**Pressure as a control on the lattice parameter a of AlMo3 (Pm-3n)**

We ask at which pressure the lattice parameter a of AlMo3 (Pm-3n) reaches 4.84 Å, within 0.01 Å, and answer this with PBEsol calculations in the unnamed plane-wave code. No settings other than 0, 3, 6 and 12 GPa were considered in the runs.

We begin at 3 GPa, where the calculation yields 4.90 Å. The current value is too high, and the physics offers a clear guide here: pressure usually shortens the lattice parameters. Following this, the search turns to 6 GPa, where the value is 4.88 Å. A straight line through the last two runs reaches the target at about 12.0 GPa. The nearest available setting is 12 GPa, which gives 4.85 Å. The value falls within the tolerance, and the search stops here, having used three runs.